The aim is to find the biaxial strain in the (001) plane at which NiRuGe2 (P4/mmm) has a volume per atom of 13.99 Å³, within 0.01 Å³. Each run is a SevenNet-0 calculation in SevenNet. Runs can only be done at -1.5, 0, +1.5 and +3 %.

A first run at 0 % gives 13.90 Å³. The current result is too low, and stretching a crystal usually gives it more volume. The search therefore continues with +3 %, which gives 14.09 Å³. Drawing a straight line through the last two results puts the target near +1.4 %. The next run is at +1.5 %, the nearest setting available, and gives 13.99 Å³. This is within the tolerance. The search is complete.